At which biaxial strain in the (100) plane does the volume per atom of AlGa2InSb4 (Pmm2) reach 31.05 Å³, within 0.03 Å³? Calculations with SevenNet-0 in SevenNet answer this. Calculations can be run at -2.25, -1.5, -0.75 and 0 % only.

First run at 0 %: 31.70 Å³.

So far the result is too high, and because stretching a crystal usually gives it more volume, the search moves to -0.75 %: 31.48 Å³.

A linear estimate through the last two results gives about -2.22 %. Nearest available is -2.25 %: 31.03 Å³.

The result is within the tolerance, and the search stops.